# How I found the biaxial strain in the (010) plane for a chosen volume per atom in Zn2AsO5 (P-1)

Here the goal is a volume per atom of 12.496 Å³ for Zn2AsO5 (P-1), to within 0.020 Å³, by adjusting the biaxial strain in the (010) plane. I did the calculations with PBEsol in Quantum ESPRESSO 7.5. My runs are limited to -0.5, 0, +0.5 and +1 %, with nothing in between.

First I tried 0 %. That gives 12.382 Å³. The result so far is too low, and stretching a crystal usually gives it more volume. That points to +1 %, and the run there gave 12.533 Å³. Since 0 % and +1 % bracket the target, the next run was at +0.5 %, between the two. That gives 12.456 Å³. Neither +0.5 % nor +1 % is within the tolerance, although 12.496 Å³ lies between their results and there is no setting in between. +1 % is the closest, giving 12.533 Å³. Linear interpolation gives about +0.76 % for the target.